Among 10 crystals of space group Cm that contain tin, I want one whose minimum direct gap is 0.465 eV, within 0.060 eV. I run PBEsol in Quantum ESPRESSO, one candidate after another.

I start from the volumes per atom calculated earlier for each candidate.

```json
[
  {"candidate": "CdGe2SnN4", "volume per atom (Å³)": 13.46},
  {"candidate": "Sc2Sn2Te4Se", "volume per atom (Å³)": 29.45},
  {"candidate": "Si7Sn", "volume per atom (Å³)": 21.55},
  {"candidate": "ZnGe2SnN4", "volume per atom (Å³)": 13.35},
  {"candidate": "Ge4SnTe5", "volume per atom (Å³)": 27.08},
  {"candidate": "In2GeSnO7", "volume per atom (Å³)": 13.72},
  {"candidate": "Mg2Sn2SeS3", "volume per atom (Å³)": 21.50},
  {"candidate": "MgGe2SnN4", "volume per atom (Å³)": 13.34},
  {"candidate": "Si7Ge4Sn", "volume per atom (Å³)": 21.88},
  {"candidate": "Ti2SnPb3O9", "volume per atom (Å³)": 12.85}
]
```

My choice follows earlier results for crystals of space group Cm that contain tin, in which the minimum direct gap is mostly smaller where the volume per atom is larger.

I start with Si7Ge4Sn. Its minimum direct gap comes out at 0.154 eV.

That is below the target. Next is Mg2Sn2SeS3, with a smaller volume per atom of 21.50 Å³. Result: 0.987 eV.

The result is above the target, so the next pick has a larger volume per atom. That is Si7Sn, with 21.55 Å³, and it gives 0.440 eV.

This crystal fits, which ends the search.